# Selecting among crystals of four elements by density of states near the Fermi level

The question is which of 14 crystals of four elements has a density of states near the Fermi level of 0.80 states/eV per atom, within 0.02 states/eV per atom. The density of states near the Fermi level is calculated with r2SCAN+rVV10 in VASP, for one candidate at a time.

The following table collects known values. It lists the mean nearest-neighbour distance of each candidate, as found in earlier calculations.

```
candidate    structure  mean nearest-neighbour distance (Å)
NbMoTeSe3         P3m1                               2.6011
Sr2HfTaO6       P4/mmm                               2.1866
Ta2ReMoP4         Pmm2                               2.4624
HfSnTe2Se2          Pm                               2.7331
TaWTeSe3          P3m1                               2.5999
WPbSe2S2          P3m1                               2.6083
AlB3P2N2          P3m1                               1.8374
ZrTaCN             R3m                               2.2321
HgSiBiN           P3m1                               2.1173
Ge2SnPbTe5        P3m1                               2.9350
TaReTeS3          P3m1                               2.4818
Ti3NbSi2Ge2       Pmmm                               2.6044
GaAuIN             R3m                               2.4963
InAuPdBi         F-43m                               3.0157
```

Earlier results for crystals of four elements show that those with a larger mean nearest-neighbour distance mostly have a higher density of states near the Fermi level. This guides the choice.

1. The search begins with TaReTeS3, which gives 0.73 states/eV per atom.
2. The value is too low. So the search moves to a larger mean nearest-neighbour distance. The next candidate is TaWTeSe3 (2.5999 Å), which gives 0.49 states/eV per atom.
3. Against the rule of thumb, TaWTeSe3 moved the result away from the target. So the mean nearest-neighbour distance is only a rough guide. The search goes on. Since the value falls short of the target, the next candidate should have a larger mean nearest-neighbour distance. I chose InAuPdBi (3.0157 Å) and obtained 0.80 states/eV per atom.

So this crystal meets the target of 0.80 states/eV per atom. The search stops.